For ZrTiSn2O6 (P4mm), the aim was to find the pressure at which the volume per atom came to 13.5 Å³, to within 0.1 Å³. This was done by calculations with PBE, using Quantum ESPRESSO. Calculations could be performed at 0, 2, 4 and 8 GPa, and at these settings alone.

At 0 GPa, the first calculation yielded 14.3 Å³.

The value obtained so far was too high. Since pressure lowers the volume per atom, the next run used 2 GPa, which gave 13.8 Å³.

A straight line through the last two runs reached the target at about 3.2 GPa. The nearest available setting was 4 GPa, which gave 13.5 Å³.

With this value inside the tolerance, the search was complete after three runs.

For reference, every run of this search is collected below in chronological order.

\begin{tabular}{lr}
\hline
pressure (GPa) & volume per atom (Å³) \\
\hline
0 & 14.3 \\
2 & 13.8 \\
4 & 13.5 \\
\hline
\end{tabular}